Finding the biaxial strain in the (0001) plane at which In4Se3S (P3m1) attains a chosen mean nearest-neighbour distance

At what biaxial strain in the (0001) plane does In4Se3S (P3m1) reach a mean nearest-neighbour distance of 2.613 Å, within 0.002 Å? I addressed this with a series of SevenNet-0+D3(BJ) calculations in SevenNet. Calculations can be carried out only at the following settings: -2, -1, 0, +1 and +2 %.

The first run, at 0 %, gave 2.630 Å. The value obtained so far was too high. Since stretching a crystal usually moves its atoms apart, I chose -2 % as the next setting, which gave 2.612 Å. The result agrees with the target within the tolerance, and the search was complete after two runs. Interpolating between the runs, exactly 2.613 Å would be reached at about -1.89 %.